At which pressure does the lattice parameter a of Ge7TeSe6 (C2/m) come to 17.419 Å, within 0.030 Å? This was determined from r2SCAN calculations in VASP. Only a fixed set of settings can be used for the runs, namely 0, 1.5, 3 and 4.5 GPa.

The initial run was done at 1.5 GPa and yields 17.353 Å.

The value so far is too low. Since pressure usually shortens the lattice parameters, the next run uses 0 GPa, which gives 17.519 Å.

Between the adjacent settings 0 GPa and 1.5 GPa, the result passes through the target of 17.419 Å, but both values miss it by more than the tolerance. The best available setting is therefore 1.5 GPa, with 17.353 Å. A linear estimate puts the crossing at about 0.9 GPa.